On the biaxial strain in the (0001) plane required for a given maximum zone-centre phonon frequency without LO shift of Ge3Sn (P-3m1)

The aim is to find the biaxial strain in the (0001) plane at which the maximum zone-centre phonon frequency without LO shift of Ge3Sn (P-3m1) equals 248.5 cm⁻¹, within a tolerance of 0.9 cm⁻¹. The calculations use PBE in CP2K. The set of settings at which calculations were possible is limited to 0, +1.5, +3 and +4.5 %.

The search begins at +4.5 %, where the value obtained is 242.0 cm⁻¹. A value that is too low at an extreme setting leaves only one direction open. Accordingly, +1.5 % was examined next, and it gave 254.1 cm⁻¹.

A straight line through the last two results reaches the target at about +2.9 %. The nearest available setting is +3 %, which gives 248.8 cm⁻¹. This value meets the target of 248.5 cm⁻¹ within the tolerance, so no further runs are required.